We want to find the biaxial strain in the (11-20) plane at which AlInO3 (R3m) has a density of 5.852 g/cm³, within 0.010 g/cm³. To find it, we use calculations with PBEsol, carried out in GPAW. Calculations are available only at the following settings: -3, -2, -1 and 0 %.

The first run, at 0 %, gives 5.758 g/cm³.

The value so far is too low. Since stretching a crystal usually lowers its density, the next setting should lie on the side this indicates, so we try -1 %. It gives 5.817 g/cm³.

From a straight line through the two most recent results, the target lies at about -1.6 %. So the next run is at -2 %, the nearest available setting. It gives 5.873 g/cm³.

The search ends without a matching setting. Between -2 % and -1 %, which lie next to each other, the result passes through 5.852 g/cm³, but neither of them comes within the tolerance. Of the two, -2 % is closer, with 5.873 g/cm³. Interpolating linearly, the target would be reached at about -1.6 %.

To summarize, the table that follows gives each run in turn, in the order in which they were made.

```
strain (%),density (g/cm³)
0,5.758
-1,5.817
-2,5.873
```